Dependence of the transverse strain of LiGaCl4 (C2/m) on strain along [010] under uniaxial stress

For LiGaCl4 (C2/m), the strain along [010] under uniaxial stress yielding a transverse strain of 0.678 % to within 0.070 % is sought. PET-OMat-S+D3(BJ) calculations with UPET are used for this purpose. No settings other than -3, -1.5, +1.5 and +3 % were available for the calculations.

An initial run at +3 % yields -0.687 %.

The current value was too low. Given that a crystal that is stretched in one direction usually shrinks across it, a run at +1.5 % was carried out, and -0.355 % was found.

The target is estimated at roughly -3.2 % by a straight line through the last two points. The calculation is performed at the nearest available setting, -3 %, giving 0.726 %.

With 0.726 % at -3 %, the target is reached. In total, three runs were required.